The question is which biaxial strain in the (001) plane gives Ba2SrTi3O9 (Cmmm) a band gap of 2.648 eV, within 0.006 eV. Runs at several settings with mBJ in VASP answer it. Before these calculations, all structures were relaxed with r2SCAN. For reference, the available settings are -2, -1, 0, +1 and +2 %, and no others.

The search starts at 0 %, with a result of 2.703 eV.

That lies too high. To see how the value responds, a second run follows at +1 %, giving 2.652 eV.

The value is now close enough to 2.648 eV, and the search ends after two runs.